At what biaxial strain in the (001) plane does GeTe (rock salt) have a band gap of 0.24 eV, within 0.02 eV? AM05 runs in VASP 6.6.1 are used to find out. Before these calculations, all structures had been relaxed with PBEsol. The available settings are -3, 0, +1.5 and +3 %, and nothing in between can be run.

A first calculation at -3 % returns 0.00 eV. Already at an end of the range, the first run gave a value that is too low. That leaves settings on one side only. Next is +1.5 %, which gives 0.25 eV. Here the search ends, since the result is within the tolerance.